Target: an electron affinity of 4.11 eV ± 0.01 eV for WMoS4 (single layer), by adjusting the strain along a shortest lattice vector under uniaxial stress. Calculations: PBEsol, CP2K 2026.2. The calculations can be run at 0, +0.8, +1.6 and +3.2 % and at no other settings.

Starting at 0 %, the result is 4.03 eV. +1.6 % is tried next and gives 4.12 eV. It was the only direction left, because the first run used an extreme setting and its value was too low. The result lies within the tolerance, and the search ends after two runs. An interpolation between the runs puts the exact value of 4.11 eV at about +1.422 %.